Finding the pressure that gives ZrHf2SiO8 (Cm) a chosen lattice parameter a

For ZrHf2SiO8 (Cm), the lattice parameter a is to reach 14.42 Å, within 0.08 Å. The pressure needed for this is found with PBE calculations in VASP. Runs are available only at 0, 2.5, 5, 7.5 and 10 GPa.

Starting at 0 GPa, the value is 15.77 Å. The next run uses 2.5 GPa and gives 15.04 Å. This choice follows from the last result, which was too high, and from the fact that pressure usually shortens the lattice parameters.

A straight line through the last two runs reaches the target at about 4.6 GPa. The nearest setting available is 5 GPa. It gives 14.71 Å. By a linear estimate from the last two runs, the target lies at about 7.2 GPa. The next run is at 7.5 GPa, the closest setting. It gives 14.43 Å. This lies close enough to the target of 14.42 Å. The search stops after four runs.